**Pressure as a means of setting the density of HgSiN2 (P3m1)**

This study identifies, by calculation, the pressure required for the density of HgSiN2 (P3m1) to equal 9.09 g/cm³ within 0.03 g/cm³. All runs use PET-MAD-S 1.6 as implemented in UPET. The settings considered here are limited to 0, 2.5, 5, 7.5 and 10 GPa.

The first calculation, at 2.5 GPa, gives 8.82 g/cm³. The present value is too low. Because pressure raises the density, the appropriate next setting is 5 GPa, and this yields 8.95 g/cm³. A linear estimate based on the last two runs places the target near 7.7 GPa. The closest setting available is 7.5 GPa, which yields 9.07 g/cm³. The result agrees with 9.09 g/cm³ to within the tolerance, so the search ends here, after three runs in total.